Target: a mean nearest-neighbour distance of 1.740 Å ± 0.001 Å for CrWO6 (P4/nmm). Setting varied: pressure. Method: r2SCAN in VASP 6.6.1. Runs are available only at 0, 5, 10 and 15 GPa.

The search starts at 0 GPa, where the value is 1.750 Å. The result so far is too high. Since pressure usually brings the atoms closer together, the next run uses 10 GPa, which gives 1.745 Å. The last step went the right way but not far enough, so the next run is at 15 GPa. It gives 1.740 Å. The value falls inside the tolerance, and the search ends here.

The following table gives every run in the sequence in which it was carried out.

<table>
<tr><th>pressure (GPa)</th><th>mean nearest-neighbour distance (Å)</th></tr>
<tr><td>0</td><td>1.750</td></tr>
<tr><td>10</td><td>1.745</td></tr>
<tr><td>15</td><td>1.740</td></tr>
</table>